Which of 10 crystals of space group Cm has a band gap of 4.3 eV, within 0.2 eV? The band gap is calculated with HSEsol in the unnamed plane-wave code for one candidate at a time. The crystal structures had been relaxed beforehand with PBE.

For all candidates, the mean atomic mass is known beforehand. It is listed below.

```
candidate   mean atomic mass (u)
Y2TaAsO8                    46.8
ZnCdGe2O4                   48.4
HfSi2Ge3                    75.4
Al2GaAs3                    58.1
AlGa2In3N6                  49.6
Y2HfNbO7                    51.0
NaZr2HO5                    31.8
Al2GaInSb4                  90.7
GaAlN2                      31.2
W2TeO9                      53.3
```

Previous results for crystals of space group Cm show mean atomic mass and band gap mostly moving in opposite directions, those with a higher mean atomic mass having a smaller band gap. This guides the selection. W2TeO9 is taken first, with a result of 2.8 eV. To raise the value, a crystal with a lower mean atomic mass is needed. NaZr2HO5, with 31.8 u, gives 4.3 eV. It is thus the crystal that was looked for.